Calculations with PBEsol in Quantum ESPRESSO were used to locate the pressure at which the mean nearest-neighbour distance of SrO (CsCl type) came to 2.542 Å, within 0.006 Å. Only the settings 0, 5, 10, 15 and 20 GPa were available for the calculations.

We started at 0 GPa and obtained 2.667 Å. The value obtained so far was too high. Since pressure usually brings the atoms closer together, the search moved to 10 GPa, which gave 2.595 Å.

The previous step moved toward the target without reaching it. A run further along, at 15 GPa, yielded 2.567 Å. A linear estimate based on the last two runs gave about 19.5 GPa, and the next calculation was made at the nearest setting, 20 GPa. It gave 2.542 Å. This value fell within the tolerance, so the search was concluded after four runs.